Which of 15 crystals of three elements has a density of 3.21 g/cm³, within 0.30 g/cm³? The density is calculated with PBE in VASP for one candidate at a time.

Listed below is the mean atomic mass of every candidate, which is known in advance.

| candidate | structure | mean atomic mass (u) |
|---|---|---|
| AlSi2Cl | P-6m2 | 29.7 |
| RbLa2Cl2 | P-3m1 | 86.8 |
| TiTa3Ge8 | C222 | 97.6 |
| Lu3AlN4 | P4/mmm | 76.0 |
| RuBrCl3 | cubic perovskite | 57.5 |
| K2In2Ag3 | P6/mmm | 90.2 |
| GaSn4S3 | P4/nmm | 80.1 |
| CdPb3Te2 | P-4m2 | 164.9 |
| Ta3NbAl16 | P1 | 53.4 |
| K4PbS3 | P4/mmm | 57.5 |
| PrAl3Mo2 | P6/mmm | 69.0 |
| ScAl2N3 | P3m1 | 23.5 |
| ZrHf2Ge2 | P6_3/mmc | 118.7 |
| TbHgB4 | Pmmm | 67.1 |
| TiPdSe2 | Pmmm | 78.1 |

The choice is guided by earlier results for crystals of three elements: in these, a higher mean atomic mass mostly comes with a higher density. The first candidate is RuBrCl3, and its density comes out as 4.37 g/cm³. That is too high, so a crystal with a lower mean atomic mass comes next: Ta3NbAl16, whose mean atomic mass is 53.4 u. It gives 5.39 g/cm³. Contrary to the rule of thumb, Ta3NbAl16 moved the result away from the target. The mean atomic mass therefore does not decide everything, and the search continues. Since the result is too high, the next candidate has a lower mean atomic mass. This is ScAl2N3, at 23.5 u, and it gives 3.24 g/cm³. Since this is within the tolerance of the target value, this crystal is the one that was looked for, found after three runs.